Which pressure puts the lattice parameter b of H4C8N (P-1) at 8.1133 Å, within 0.0100 Å? Calculations with r2SCAN+D3(BJ) in the unnamed code settle it. Runs are only available at 0, 0.5, 1, 1.5 and 2 GPa.

At 0 GPa the result is 8.3028 Å. The value is too high, and since pressure usually shortens the lattice parameters, the next run uses 1 GPa. It gives 8.1178 Å. That is close enough, so the search stops after two runs.